**Searching among crystals that contain barium for a target formation energy**

Here we search 13 crystals that contain barium for a formation energy of -0.767 eV/atom within 0.090 eV/atom. We run PBE calculations in VASP, one candidate after the other. For every candidate we already know the mean atomic mass, as the following table shows.

| candidate | mean atomic mass (u) |
|---|---|
| Ba4BiAs (Cmcm) | 138.87 |
| Cs8BaPbBr12 (R-3) | 107.58 |
| BaCaTi2O6 (P4mm) | 36.91 |
| BaSrRhO4 (I4mm) | 55.98 |
| BaMgF4 (R-3m) | 39.60 |
| Ba2NbFeO6 (Amm2) | 51.94 |
| Ba2NaReO6 (Fm-3m) | 57.99 |
| Ba7Co4Ge9 (Fmm2) | 92.54 |
| Ba4Zr2SnPbO12 (I4/mmm) | 62.48 |
| BaSr2Sn3O9 (P4/mmm) | 54.18 |
| Ba3Zn3As2TeO14 (P321) | 48.24 |
| BaPbAsI (Pmm2) | 136.59 |
| BaMgBr2F2 (Cm) | 59.91 |

Earlier results for crystals that contain barium suggest a trend: a higher mean atomic mass usually comes with a higher formation energy. The choice of candidates follows this trend. Our first calculation is for BaSr2Sn3O9, with a result of -2.174 eV/atom. We fell short, so next comes Cs8BaPbBr12, whose mean atomic mass of 107.58 u is higher. Its result is -1.838 eV/atom. Too low. We therefore choose Ba4BiAs, with a higher mean atomic mass of 138.87 u, and obtain -0.779 eV/atom. This result agrees with -0.767 eV/atom within the tolerance, and the search ends with this crystal after three runs.